**Adjusting biaxial strain in the (0001) plane to reach a chosen in-plane stress in Co2Ni2WSi7 (R3m)**

The task was to determine at which biaxial strain in the (0001) plane Co2Ni2WSi7 (R3m) has an in-plane stress of 1.165 GPa to within 0.200 GPa. I answered it with SevenNet-l3i5 runs in SevenNet 0.13.0. Only the settings -1, -0.5, +0.5 and +1 % are open to me for calculations.

The first run, at -1 %, gave -2.156 GPa. So far the result is too low. It is known that more stretching needs more tensile stress. On that basis I continued with +0.5 %, which gave 1.081 GPa. The result lies within the tolerance of the target, so no further runs are needed.